Among 12 crystals that contain magnesium, which one has a maximum zone-centre phonon frequency without LO shift of 322 cm⁻¹, within 20 cm⁻¹? Calculations with SevenNet-0 in SevenNet 0.13.0 check one candidate at a time. We already have the mean nearest-neighbour distance of each candidate from earlier calculations. They are listed below.

| candidate | mean nearest-neighbour distance (Å) |
|---|---|
| LuMgAlO4 (I4mm) | 1.8706 |
| MgZnGa4O8 (F-43m) | 2.0044 |
| MgHgBi (half-Heusler) | 3.0405 |
| Mg3Cd3SeS5 (Pmm2) | 2.6513 |
| CaMgAsI (Pmm2) | 2.7433 |
| Mg3Zn4CdO8 (Pm) | 2.0049 |
| MgIn2N2F2 (F-43m) | 2.0910 |
| LiMgAlF6 (P-31c) | 1.8756 |
| Mg2SiGeO6 (R3) | 1.8680 |
| Mg2HfSnO6 (P4/mmm) | 2.1728 |
| Mg2GeSnO6 (R3) | 1.9792 |
| Mg2TaN3 (C2/m) | 2.1472 |

We choose by mean nearest-neighbour distance. For crystals that contain magnesium, a larger mean nearest-neighbour distance has mostly gone with a lower maximum zone-centre phonon frequency without LO shift.

The first candidate is Mg3Zn4CdO8. Its maximum zone-centre phonon frequency without LO shift comes out as 551 cm⁻¹.

Too high. Next is Mg2TaN3, whose mean nearest-neighbour distance is larger (2.1472 Å). The result is 629 cm⁻¹.

Mg2TaN3 went the wrong way, against the rule of thumb. The mean nearest-neighbour distance alone does not decide the result. We continue. Since the value was above the target, the search moved to a larger mean nearest-neighbour distance with Mg3Cd3SeS5, at 2.6513 Å, which gave 311 cm⁻¹.

So this is the crystal we wanted. It meets 322 cm⁻¹.